The aim is to find the biaxial strain in the (100) plane at which SiGe2Sn (P-4m2) has a mean nearest-neighbour distance of 2.497 Å (within 0.001 Å), using SevenNet-l3i5 calculations carried out with SevenNet. At -0.75, 0, +0.75 and +1.5 %, and at no other setting, runs could be performed.

At +1.5 %, the initial value is 2.502 Å. It is known that stretching a crystal usually moves its atoms apart. With the current value too high, +0.75 % is chosen next and yields 2.497 Å. The result meets the target of 2.497 Å within the tolerance, which ends the search.